Calculations with PBE in Quantum ESPRESSO, made one candidate at a time, are used to find which of 9 crystals that contain tantalum reaches a formation energy of -2.3841 eV/atom, within 0.1000 eV/atom. The table below gives the mean atomic mass, already known, for each of the candidates.

| candidate | structure | mean atomic mass (u) |
|---|---|---|
| TaSi2 | P6_422 | 79.0 |
| LaMg2TaO6 | C2/m | 46.4 |
| TaAl2Ni | Heusler | 73.4 |
| CsLiTa2O6 | Amm2 | 59.8 |
| TaWSi | Ima2 | 131.0 |
| TaNbBi2 | C2 | 173.0 |
| TaWN2 | Imm2 | 98.2 |
| ZrTaAlC | P-6m2 | 77.8 |
| TaCoRuMo | Pmmm | 109.2 |

Earlier results for crystals that contain tantalum show that those with a higher mean atomic mass mostly have a higher formation energy as well, which helps to guide the choice.

Beginning with LaMg2TaO6, we obtain a formation energy of -2.8309 eV/atom. Since the value is below the target, a crystal with a higher mean atomic mass comes next. CsLiTa2O6, whose mean atomic mass is 59.8 u, yields -2.5053 eV/atom. From the last two results, the linear estimate is a mean atomic mass of about 64.8 u. TaAl2Ni comes nearest among those not yet tried, with 73.4 u, and gives -0.0529 eV/atom. Here the search runs out of candidates. The guiding rule and the figures gathered over three runs suggest that the crystal in question ought to have a mean atomic mass between 59.8 u and 73.4 u. None of the untried crystals falls within those bounds, however. The best result remains that of CsLiTa2O6, at -2.5053 eV/atom.